Picking one crystal from crystals of space group Pm that contain tellurium by its minimum direct gap

Using PBEsol in VASP, candidates from 15 crystals of space group Pm that contain tellurium are calculated in turn to find a minimum direct gap of 1.314 eV, within 0.100 eV. The candidates, with formation energy as known from earlier calculations:

```
candidate     formation energy (eV/atom)
ScSbTe2S                           -0.77
Cd4Te3Se                           -0.41
Sr2TeSeO6                          -2.00
Zn8Cd2TeSeS8                       -0.68
Bi4Te3Se3                          -0.25
Zn7HgTe8                           -0.36
Zn2Cd2TeSe3                        -0.53
Zn3HgTe2Se2                        -0.42
Ba2TeSeO6                          -2.01
MgZnCd2Te4                         -0.48
MgZn3Te4                           -0.49
Mg4Te2SeS                          -1.03
Mg2Zn2TeSe3                        -0.85
Ge5SnTe6                           -0.12
Ca2TeSeO6                          -1.95
```

In crystals of space group Pm that contain tellurium, formation energy is a useful guide, since earlier results mostly pair a higher formation energy with a smaller minimum direct gap. MgZnCd2Te4 is calculated first and gives 0.963 eV. Since the value is too low, ScSbTe2S is tried next for its lower formation energy of -0.77 eV/atom. It gives 0.904 eV. Against the rule of thumb, ScSbTe2S moved the result away from the target. So the formation energy is not the only factor. Searching on. Since the value is too low, Mg4Te2SeS is tried next for its lower formation energy of -1.03 eV/atom. It gives 1.559 eV. The last two results give a linear estimate of about -0.93 eV/atom for the formation energy. Among the remaining crystals Mg2Zn2TeSe3 is closest, at -0.85 eV/atom. It gives 1.366 eV. This is the crystal sought, and the search ends.